Which share of Zn replaced by Mg gives ZnS (zinc blende) a static permittivity of 8.73, within 0.10? Runs with PBE in VASP 6.6.1 settle this. Only 25, 50, 75 and 100 % may be used as settings for the runs.

The first run, at 100 %, gives 6.69. Since the first run was already at an end of the range and came out too low, all remaining settings lie on one side. 75 % is next and gives 7.35. A straight line through the last two runs reaches the target at about 23 %. The nearest available setting is 25 %, which gives 8.67. This is within the tolerance of the target, so the search ends here.